At which pressure does the band gap of KTlTeCl6 (P4_2/mmc) come to 1.878 eV? The answer is found by calculations with optB88-vdW in SIESTA 5.4.2. A deviation of up to 0.010 eV is accepted. The calculations start from structures that had already been relaxed with LDA. Only the settings 0, 1.5, 3 and 4.5 GPa are available for runs.

Run one uses 0 GPa. It yields 2.163 eV. The first run used the setting at one end of the range, and its value is too high. Only settings on one side of it remain. The next run uses 1.5 GPa. It gives 2.049 eV. The value approached the target but did not reach it. The setting is moved further, to 3 GPa. There the value is 1.958 eV. A linear estimate from the last two runs puts the target near 4.3 GPa. The closest setting that can be used is 4.5 GPa. It gives 1.878 eV. This value lies within the tolerance. The search is complete after four runs.

The following table summarizes every run. Rows follow the order in which the runs were made.

| pressure (GPa) | band gap (eV) |
|---|---|
| 0 | 2.163 |
| 1.5 | 2.049 |
| 3 | 1.958 |
| 4.5 | 1.878 |